Films that contain fluorine: picking a crystal with the desired electron affinity

The target is an electron affinity of 2.74 eV, with a tolerance of 0.10 eV, among 10 films that contain fluorine. Each candidate is calculated separately with PBE in VASP 6.6.1.

Earlier calculations give the band gap for every candidate, listed below.

```
candidate        crystal structure                    film  band gap (eV)
BaCdSbF(100)                P4/nmm                   4.6 Å            0.7
LiCoF4(010)                 P2_1/c                   4.8 Å            0.3
CaCdF4(100)                   Pmmn                   5.8 Å            3.6
MgF2(101)                   rutile                   7.7 Å            5.9
KCaCO3F(11-20)               P-6m2                  12.9 Å            3.9
MgZnF4(100)                P-42_1m                   7.1 Å            4.6
BaSrF4(100)                 Pmn2_1                   8.0 Å            5.9
Li4Cl3F(10-10)                   –  14 Å, F at the surface            5.8
LuYSe2F2(11-20)               R-3m                   4.0 Å            2.7
SnF2(001)                 P4_12_12                  15.0 Å            3.0
```

The choice follows a trend seen in earlier results for films that contain fluorine: those with a larger band gap mostly have a smaller electron affinity.

Starting with Li4Cl3F(10-10), the calculated electron affinity is 1.30 eV.

The result is below the target, so I moved to a crystal with a smaller band gap, namely KCaCO3F(11-20) at 3.9 eV. It gives 1.78 eV.

To bring the value up, the next candidate has a smaller band gap: LuYSe2F2(11-20) (2.7 eV). The result is 3.62 eV.

The straight line through the two most recent results crosses the target at a band gap of about 3.3 eV. SnF2(001), at 3.0 eV, is the closest candidate left and gives 2.75 eV.

That result is within the tolerance of the target, so this is the crystal the search was after.